Among 11 crystals of three elements, which one has a formation energy of -0.5410 eV/atom, to within 0.0800 eV/atom? Candidates are calculated one after the other with LDA in VASP 6.6.1. Values of the volume per atom from earlier calculations are available for each candidate and are shown in the table below.

| candidate | structure | volume per atom (Å³) |
|---|---|---|
| SiPbO4 | Pmn2_1 | 10.54 |
| Al6As5N | P3m1 | 20.31 |
| InCuO | Cmme | 16.22 |
| CuAsTe | Pnma | 23.64 |
| CdPtPb | Imma | 20.71 |
| In2SbN | P-4m2 | 22.95 |
| CuAuSn2 | Imm2 | 19.92 |
| Li2AgAu5 | C222 | 15.52 |
| CsAu4Se3 | P4/mmm | 23.17 |
| Zr2HfO6 | P-3m1 | 10.53 |
| Al4Ni3Ag | Cmmm | 12.39 |

Among crystals of three elements, a larger volume per atom has mostly been found together with a higher formation energy in earlier results, and the search is directed accordingly. Zr2HfO6 is taken as the first candidate. The calculated formation energy is -3.8976 eV/atom. As the result is too low, a candidate with a larger volume per atom is taken next. For CuAsTe (23.64 Å³), the calculation gives 0.0010 eV/atom. From the last two results, a linear estimate indicates a volume per atom of approximately 21.82 Å³. The next candidate is therefore CdPtPb (20.71 Å³), with the result -0.1557 eV/atom. The straight line through the two latest results reaches the target at a volume per atom near 13.51 Å³. Al4Ni3Ag, whose volume per atom of 12.39 Å³ is the closest among those left, gives -0.5411 eV/atom. The value agrees with the target of -0.5410 eV/atom within the tolerance, so this crystal is the one being looked for.